So, for ZnNiCu2 (P4/mmm): which pressure brings its density to 9.132 g/cm³, to within 0.030 g/cm³? We'll work it out with PET-OMAD-S, using UPET 0.3.1. We can only run it at 0, 4, 8 and 12 GPa, so those are the settings to pick from.

First try: 4 GPa, which gives 9.365 g/cm³. We know that pressure raises the density. With the current value too high, the sensible next step is 0 GPa, and that gives 9.144 g/cm³. That's within the tolerance of the target, so we can stop here.